**The biaxial strain in the (100) plane at which SiGe2Sn (Cm) reaches a target volume per atom**

At which biaxial strain in the (100) plane does the volume per atom of SiGe2Sn (Cm) come to 24.30 Å³? We accept results within 0.04 Å³. The calculations use PET-OMAD-S in UPET. Only the following settings are possible for the runs: -3, -2, -1 and 0 %.

At 0 %, the first run gives 24.61 Å³. The result was too high, so the setting had to change. From physics, stretching a crystal usually gives it more volume. This points to −1 %, which gave 24.29 Å³. This result is within the tolerance. The search took two runs in total. By interpolation between the runs, the exact target of 24.30 Å³ lies at about −0.97 %.